This search runs through 11 crystals of three elements to find an estimated Vickers hardness of 12.8 GPa, allowing 0.3 GPa. Calculations with PET-OMAD-S in UPET are done for one crystal at a time. The table lists the bulk modulus of each candidate, taken from earlier calculations.

```
candidate         bulk modulus (GPa)
Ga4SbAs3 (I-42m)               59.59
Al2InAs3 (Imm2)                62.10
In5As2P3 (Cm)                  60.27
B4AsN3 (P-43m)                264.20
InB3P4 (I-42m)                128.98
Ga4SbP3 (P-43m)                69.41
In4As3P (I-42m)                55.44
Al3InP4 (P-43m)                78.42
GaB2P3 (I-4m2)                127.28
Ga2InSb3 (I-4m2)               44.97
Al3GaP4 (P-43m)                81.79
```

The choice is guided by earlier results for crystals of three elements. In these, a higher bulk modulus mostly accompanies a higher estimated Vickers hardness.

The search starts with Al3InP4, which gives 5.7 GPa. Since the value is too low, the search moves to a higher bulk modulus. GaB2P3, with 127.28 GPa, gives 11.9 GPa. A linear estimate places the target at a bulk modulus of about 134.37 GPa. Among those not yet calculated, InB3P4 comes closest with 128.98 GPa. It yields 12.7 GPa. The search is complete. This crystal is the one that was looked for.